Target: bulk modulus of TaC (rock salt) equal to 215 GPa within 2 GPa, varying share of Ta replaced by Nb. Method PET-MAD-S 1.6, code UPET 0.3.1. There are no runs outside 0, 25, 50, 75 and 100 %, so intermediate settings cannot be checked.

First run, at 25 %: 252 GPa. That is too high, and one run does not show which direction helps, so I ran 50 % as well: 237 GPa.

A straight line through the last two runs hits the target at about 87 %. The nearest available setting is 75 %, which gives 222 GPa. That step went the right way but not far enough, so next is 100 %: 215 GPa. The target was 215 GPa, and this result is within the tolerance, which ends the search.